The task is to find, among 9 crystals that contain selenium, a crystal with a maximum atomic spin moment of 2.08 μB within 0.10 μB. We calculate one candidate after another with PBEsol+U, using VASP.

From earlier calculations, I already know the mean nearest-neighbour distance of every candidate:

| candidate | structure | mean nearest-neighbour distance (Å) |
|---|---|---|
| MgCr4CdSe8 | F-43m | 2.56 |
| NdCu2BiSe2O2 | P4mm | 2.39 |
| Cr2CdSe4 | spinel | 2.56 |
| MnSe | rock salt | 2.72 |
| MgMnTeSe | Pmm2 | 2.63 |
| NaCrSe2 | R-3m | 2.67 |
| CeCu2BiSe2O2 | P4mm | 2.40 |
| VAlSe3 | R32 | 2.53 |
| MgCr2Se4 | spinel | 2.55 |

The choice follows a trend from earlier results. In crystals that contain selenium, the maximum atomic spin moment is mostly larger when the mean nearest-neighbour distance is larger.

The first candidate is NaCrSe2, and its maximum atomic spin moment is 3.42 μB.

This is above the target, so we pick a crystal with a smaller mean nearest-neighbour distance next: MgCr2Se4, with a mean nearest-neighbour distance of 2.55 Å. It gives 3.40 μB.

To bring the result down, we look for a crystal with a smaller mean nearest-neighbour distance. CeCu2BiSe2O2, at 2.40 Å, gives 0.80 μB.

Because the result is too low, we move to a larger mean nearest-neighbour distance and choose VAlSe3 (2.53 Å). Its result is 2.04 μB.

That is close enough to 2.08 μB, and the search ends with this crystal.